### Volume per atom of AlGa2InP2N2 (P2) tuned by strain along [010] under uniaxial stress

The question was at which strain along [010] under uniaxial stress the volume per atom of AlGa2InP2N2 (P2) came to 16.494 Å³, within 0.010 Å³. This was answered by r2SCAN calculations in VASP. Runs were possible only at -2, -1, 0, +1 and +2 %.

Run 1 was made at 0 % and gave 16.383 Å³. So far the result was too low. It is known that stretching a crystal usually gives it more volume. On that basis +2 % was chosen next. It gave 16.490 Å³. This result was close enough to the target of 16.494 Å³, within the tolerance, and the search was finished.